Here we search 11 crystals of three elements for one with a refractive index of 1.64, with a tolerance of 0.07. Each step is an LDA calculation in the unnamed code for a single candidate.

The table below lists the minimum direct gap of each candidate, taken from earlier calculations.

\begin{tabular}{lr}
\hline
candidate & minimum direct gap (eV) \\
\hline
Zr2SN2 (P6\_3/mmc) & 1.562 \\
TeSO6 (R-3) & 1.693 \\
SiSn3C4 (P-43m) & 1.805 \\
LiGaO2 (P6\_3/mmc) & 3.064 \\
CaTiF6 (Fm-3m) & 4.975 \\
Cs2PdC2 (P-3m1) & 1.701 \\
ZrPCl (P3m1) & 1.754 \\
CdTiO3 (R-3) & 3.168 \\
Hf5GeN8 (I-4) & 1.647 \\
H4NF (P6\_3mc) & 6.375 \\
ZrHfO4 (P4/mmm) & 3.331 \\
\hline
\end{tabular}

Earlier results for crystals of three elements show that those with a larger minimum direct gap mostly have a lower refractive index. We can use this to guide our choice.

Our first calculation is for TeSO6, with a result of 2.44. To bring the value down toward the target, we try ZrHfO4, with a larger minimum direct gap of 3.331 eV. The result is 2.37. The result is above the target. Following the rule of thumb, we move to a larger minimum direct gap and choose CaTiF6 (4.975 eV), which gives 1.48. The search is now finished, and it has not found the crystal we were after. From the rule behind the search and the values computed so far, the minimum direct gap should fall between 3.331 eV and 4.975 eV. Checking the remaining candidates shows that none of them is in this range. The nearest result came from CaTiF6, at 1.48.